A survey of crystals that contain selenium for a chosen effective hole mass

Calculations with LDA in SIESTA are used to identify which of 10 crystals that contain selenium reaches an effective hole mass of 0.9 mₑ, within 0.1 mₑ, by taking the candidates one at a time. It should be kept in mind that the geometries come from a prior relaxation with r2SCAN+D3(BJ). The table below lists, for each candidate, the band gap obtained in earlier calculations.

```
candidate,structure,band gap (eV)
Ga3InSe4,Cm,0.6
ZrHf2Se4S2,Cm,0.5
W4Se7S,R3m,1.0
Ga2InSe3,Cm,0.5
ZrPtSe2S2,Pm,0.4
ZrHf4Se10,C2/m,0.4
Hg4Se3S,Cm,1.0
AgBiP2Se6,R-3,1.3
Hf2Se3S,Pm,0.4
Sb4Se3S3,Pmn2_1,0.9
```

The choice of candidates is guided by what earlier results show for crystals that contain selenium, namely that those with a larger band gap mostly have a larger effective hole mass.

We start with AgBiP2Se6, for which the calculation gives 1.2 mₑ. Being above the target, the result points toward a smaller band gap, so we calculate W4Se7S (1.0 eV) and find 0.8 mₑ. With that, the search is over, since this crystal matches the target within the tolerance after two runs.